The question here is which of 10 crystals of space group Cm has a band gap of 0.74 eV, within 0.07 eV. We calculate the band gap one candidate at a time with PBE in GPAW 26.7.0. The geometry of each crystal comes from an earlier relaxation with PBEsol. We don't have to calculate the mean atomic mass. It is already known for all candidates:

<table>
<tr><th>candidate</th><th>mean atomic mass (u)</th></tr>
<tr><td>RbKCu2Br3Cl3</td><td>59.77</td></tr>
<tr><td>In6SbAs5</td><td>98.77</td></tr>
<tr><td>Mg3HgO4</td><td>42.19</td></tr>
<tr><td>Mg2SnSe2O2</td><td>51.04</td></tr>
<tr><td>Hf2SiC3</td><td>70.18</td></tr>
<tr><td>AlBP2</td><td>24.93</td></tr>
<tr><td>YScGaN3</td><td>40.93</td></tr>
<tr><td>LuAl2GaO6</td><td>39.47</td></tr>
<tr><td>GaB4P5</td><td>26.78</td></tr>
<tr><td>Si3Ge2SnC2</td><td>46.53</td></tr>
</table>

To choose the next candidate, we lean on earlier results for crystals of space group Cm, which show that those with a higher mean atomic mass mostly have a smaller band gap.

Starting with Hf2SiC3, the band gap is 0.00 eV. As the result falls short of the target, Mg2SnSe2O2, with a lower mean atomic mass of 51.04 u, is calculated next and gives 0.29 eV. This is below the target. The next crystal is Mg3HgO4, whose mean atomic mass of 42.19 u is lower. It gives 0.70 eV. This is the crystal we were looking for, so the search ends here.